Calculations with PBE, performed in Quantum ESPRESSO 7.5, are used to find the thickness of a film with (001) faces that brings the mean nearest-neighbour distance of PdBi2 (C2/m) to 2.8392 Å within 0.0020 Å. The set of settings for which runs are possible is limited to 5.6, 11.2, 16.8 and 22.4 Å.

The search is started at 22.4 Å, which yields 2.8569 Å.
Since the value at the extreme setting used first was too high, the search was continued on the only remaining side, with 11.2 Å. A value of 2.8387 Å was obtained.
Since the deviation from 2.8392 Å is within the tolerance, this setting was accepted and the search was terminated after two runs.